The task is to find which of 12 crystals that contain oxygen has a formation energy of −0.946 eV/atom, within 0.080 eV/atom. The formation energy is calculated for one candidate at a time with rMS-RPBEl in VASP. Already known for every candidate is the mean atomic mass, listed here:

| candidate | structure | mean atomic mass (u) |
|---|---|---|
| Ba2HfTaO6 | Fm-3m | 73.01 |
| Ba3ZnO | Pm-3m | 98.67 |
| Ba2ScRuO6 | Fm-3m | 51.67 |
| Ba2ZrTaO6 | Fm-3m | 64.28 |
| Sr2SiO4 | I4/mmm | 38.19 |
| SrVO3 | cubic perovskite | 37.31 |
| HfGeO4 | Cmmm | 52.52 |
| Zr2HfTiS4O4 | C2 | 50.09 |
| Sr3ZnO | Pm-3m | 68.85 |
| SrPbO3 | cubic perovskite | 68.56 |
| Bi4TeSeO4 | Cmmm | 110.65 |
| Ba2BiPO6 | Fm-3m | 61.06 |

The choice of candidate follows a trend from earlier results for crystals that contain oxygen: where the mean atomic mass is higher, the formation energy is mostly higher as well.

The search starts with HfGeO4, which gives −2.356 eV/atom. With the value too low, Ba3ZnO follows, with a higher mean atomic mass of 98.67 u. It yields −0.952 eV/atom. That is within the tolerance, which ends the search with this crystal.